I wanted to find the biaxial strain in the (0001) plane at which KMo3S3 (P6_3/m) has a mean nearest-neighbour distance of 2.578 Å (tolerance 0.001 Å), so I ran VASP 6.6.1 with PBEsol at several settings. Runs are possible only at -1.5, -1, -0.5 and 0 %.

I started at 0 % and got 2.591 Å. The last result was too high, and since stretching a crystal usually moves its atoms apart, −1 % was the sensible next setting. That run gave 2.582 Å. A straight line through the last two runs reaches the target at about −1.44 %. The nearest setting I could use was −1.5 %, and it gave 2.578 Å. That falls within the tolerance, so I did not need further runs. It took three runs in all.